At which share of Si replaced by Ge does the volume per atom of Ta2PtWSi4 (Pm) reach 16.5 Å³, within 0.1 Å³? Calculations with PET-OMat-S in UPET 0.3.1 answer this. No setting other than 0, 25, 50, 75 and 100 % can be run.

At 50 %, the starting value is 15.8 Å³.

Since the value is too low and one run leaves the direction open, we test 0 % and get 15.1 Å³.

A straight line through the last two runs reaches the target near 100 %. The nearest available setting, 100 %, gives 16.5 Å³.

The target, 16.5 Å³, is met within tolerance, and the search ends.